## Determining the biaxial strain in the (001) plane that yields a target density of states near the Fermi level in Co2NiSn2S2 (C2/m)

This section seeks the biaxial strain in the (001) plane for which Co2NiSn2S2 (C2/m) attains a density of states near the Fermi level of 0.684 states/eV per atom, allowing a deviation of 0.006 states/eV per atom. The density of states near the Fermi level is calculated with PBE using VASP 6.6.1. Runs were possible at -2.25, -1.5, -0.75 and 0 % only, and the discussion below is confined to these settings.

The search begins at 0 %, where the result is 0.563 states/eV per atom. An extreme setting was chosen for the first run, and the result falls short of the target. Consequently the search is confined to one side of the range. The next run, at -0.75 %, returns 0.611 states/eV per atom. Although the change went the right way, it fell short of the target, so the setting is advanced to -1.5 %. The result there is 0.665 states/eV per atom. The last step moved the value in the right direction but not far enough. The next calculation is therefore made further on, at -2.25 %, and gives 0.687 states/eV per atom. This is sufficiently close to the target value of 0.684 states/eV per atom, and the search ends here. Interpolation between the calculated points indicates that exactly 0.684 states/eV per atom would correspond to a setting of about -2.148 %.